The strain along [110] under uniaxial stress at which the density of TiCo2Sn (Heusler) reaches 8.77 g/cm³, within 0.01 g/cm³, is sought. It is determined by calculations with PBEsol in VASP. Only the settings -1, 0, +1 and +2 % can be used for runs.

The search is begun at 0 %, where 8.73 g/cm³ is found.

So far the value is too low. It is known that stretching a crystal usually lowers its density, and the search is therefore moved to -1 %, where 8.77 g/cm³ results. The result agrees with the target, 8.77 g/cm³, to within the tolerance. The search is therefore stopped.